Selection from crystals that contain arsenic by shear modulus

The aim is to identify, among 13 crystals that contain arsenic, one with a shear modulus of 31 GPa (within 1 GPa), calculating candidates one after another with PET-OMAD-S in UPET.

Each candidate's mean nearest-neighbour distance has been obtained in earlier calculations. The values are summarised in the following table.

| candidate | structure | mean nearest-neighbour distance (Å) |
|---|---|---|
| AlIn3Sb2As2 | Pm | 2.60 |
| In4SbAsP2 | Cm | 2.59 |
| Al3AsPN | Imm2 | 2.18 |
| LiIn3As2Se2 | P-4m2 | 2.59 |
| Al5InSb5As | Cm | 2.61 |
| Al2GaInSb2As2 | Fmm2 | 2.54 |
| B4AsPN2 | P-42m | 1.75 |
| BaSrPt2As2 | P-3m1 | 2.77 |
| GaIn2AsP2 | I-4m2 | 2.48 |
| Al5GaIn2As6N2 | Cm | 2.21 |
| In6Sb3AsP2 | Pmm2 | 2.67 |
| Al3InAs4 | P-43m | 2.49 |
| Be2Pb2As3P | R3m | 2.38 |

The choice of candidates was guided by earlier results for crystals that contain arsenic, in which those with a larger mean nearest-neighbour distance mostly show a lower shear modulus.

1. The search opens with AlIn3Sb2As2, whose shear modulus comes out at 23 GPa.
2. Since the value falls short, a candidate with a smaller mean nearest-neighbour distance comes next. That is Al2GaInSb2As2 (2.54 Å), which gives 28 GPa.
3. Since the value is below the target, the next choice is Al3InAs4, whose mean nearest-neighbour distance is smaller at 2.49 Å. The result is 32 GPa.

The search thus ends with this crystal, which meets the target within the tolerance.